We searched for the biaxial strain in the (001) plane that brings the volume per atom of KSrZrNbO6 (P4/nmm) to 13.63 Å³ within 0.02 Å³, using PBEsol in VASP. Runs are available only at 0, +0.75, +1.5 and +2.25 %.

First result: 13.46 Å³, at 0 %. The current value is too low. Stretching a crystal usually gives it more volume, so +1.5 % is the next choice, and it gives 13.78 Å³. From a straight line through the last two runs, the estimate is +0.80 %. The run at +0.75 %, nearest to it, gives 13.62 Å³. The result is within tolerance, which ends the search after three runs.